At which strain along [010] under uniaxial stress does the mean nearest-neighbour distance of AlIn5As6 (Cm) come to 2.5719 Å, within 0.0006 Å? Calculations with PBE+D3(BJ) in CP2K are used to answer this. Only the settings -2, -1, 0, +1 and +2 % were available for the runs.

At 0 %, the first run yields 2.5692 Å.

With the value too low, the choice of the next setting follows from the fact that stretching a crystal usually moves its atoms apart. It is +2 %, with a result of 2.5740 Å.

A straight line through the last two runs reaches the target at about +1.1 %. The nearest available setting is +1 %, which gives 2.5718 Å.

Here the target of 2.5719 Å is met within the tolerance, after three runs in total.